### Protocol: setting the mean nearest-neighbour distance of In6TeSe4S (Cm) through the biaxial strain in the (001) plane

For In6TeSe4S (Cm), the biaxial strain in the (001) plane is to be found at which the mean nearest-neighbour distance comes to 2.678 Å ± 0.001 Å. Each setting is calculated with PBE+D3(BJ) in Quantum ESPRESSO 7.5. We can perform runs at -3.6, -2.4, -1.2 and 0 %, but at no other settings.

At -3.6 %, the starting point, the calculation gives 2.664 Å. So far the result is too low. It is known that stretching a crystal usually moves its atoms apart. The search therefore continues with -2.4 %, and the calculation returns 2.672 Å. A straight line through the last two runs reaches the target at about -1.5 %. The nearest available setting is -1.2 %, which gives 2.678 Å. The result lies close enough to the target of 2.678 Å, and the search stops after three runs.